Here the biaxial strain in the (001) plane serves as the setting to be tuned. The goal is a mean nearest-neighbour distance of 2.1906 Å for ZnPbO2 (P4/nmm), within 0.0020 Å, as calculated with PBE+D3(BJ) in CP2K. The available runs cover the settings 0, +1, +2 and +3 %. No other setting can be run.

Starting at +2 %, the calculation returns 2.2160 Å. The value obtained so far was too high. It is known that stretching a crystal usually moves its atoms apart. The next run therefore used +1 %, on the side this points to. It gave 2.2037 Å. The last two runs suggest, by a linear estimate, a setting of about −0.1 %. The closest available one is 0 %. It gives 2.1917 Å. The target was 2.1906 Å, and this result lies within the tolerance. The search therefore ends.